**Matching a required electron affinity within films with (001) faces**

Sought: one of 14 films with (001) faces with an electron affinity of 2.629 eV, within 0.200 eV. Candidates are calculated one at a time with PBE in VASP. For each candidate, the band gap from earlier calculations is:

\begin{tabular}{lrrr}
\hline
candidate & crystal structure & film & band gap (eV) \\
\hline
CdSb4(001) & P2\_1/c & 4.5 Å & 0.50 \\
CdSnO3(001) & C2/m & 21.6 Å & 0.84 \\
NaBiO2(001) & C2/c & 9.6 Å & 1.92 \\
YN(001) & rock salt & 17.2 Å & 0.19 \\
In2WO6(001) & P4\_2/mnm & 4.8 Å & 0.89 \\
Li2CO3(001) & C2/c & 11.5 Å & 5.01 \\
Lu2Sc2SeO5(001) & – & 12 Å, Se at the surface & 0.52 \\
Ga2Ge2O7(001) & C2/c & 4.6 Å & 2.67 \\
SnO2(001) & Pbcn & 10.6 Å & 0.48 \\
CsGaS2(001) & C2/c & 16.6 Å & 2.66 \\
LiInO2(001) & I4\_1/amd & 4.8 Å & 0.63 \\
SrMoO4(001) & I4\_1/a & 6.1 Å & 3.80 \\
MgO(001) & rock salt & 17.0 Å & 3.63 \\
MgGeO3(001) & C2/m & 17.8 Å & 2.49 \\
\hline
\end{tabular}

For films with (001) faces, earlier results link a larger band gap to a smaller electron affinity in most cases. The choice follows this rule.

The search starts with CdSb4(001), which gives 3.738 eV. The value lies above the target, so NaBiO2(001) is chosen for its larger band gap, 1.92 eV. It yields 2.621 eV. The result is within the tolerance. This crystal is the one sought, found after two runs.